At which pressure does the mean nearest-neighbour distance of Cu2PbPN (P4/mmm) come to 2.221 Å, give or take 0.003 Å? We answer this with PBE runs in VASP. The available settings are limited to 0, 2, 4 and 6 GPa, and the answer must be sought among these.

First run at 2 GPa: 2.243 Å.

4 GPa is the next setting to try, since the current value is too high and pressure usually brings the atoms closer together. It comes out at 2.229 Å.

Going by a linear estimate, about 5.1 GPa. The nearest setting is 6 GPa, giving 2.216 Å.

Neither 4 GPa nor 6 GPa gets within the tolerance of the target, although 2.221 Å lies between their results and the two settings are neighbours. The nearer one is 6 GPa, with 2.216 Å. A straight line through both results crosses 2.221 Å at about 5.2 GPa.